LDA calculations in the unnamed plane-wave code locate the strain along [110] under uniaxial stress that gives Ti2Ag (I4/mmm) a volume per atom of 16.07 Å³, within 0.01 Å³. The available runs cover -1.5, 0, +1.5 and +3 % and no settings in between.

We start at 0 % and obtain 16.01 Å³. The current result is too low, and stretching a crystal usually gives it more volume. The search therefore tries +3 % next and obtains 16.12 Å³.

The straight line through the two latest runs hits the target at about +1.6 %. We take +1.5 %, the nearest setting, and obtain 16.06 Å³. This lies within the tolerance around the target of 16.07 Å³, so the search stops after three runs.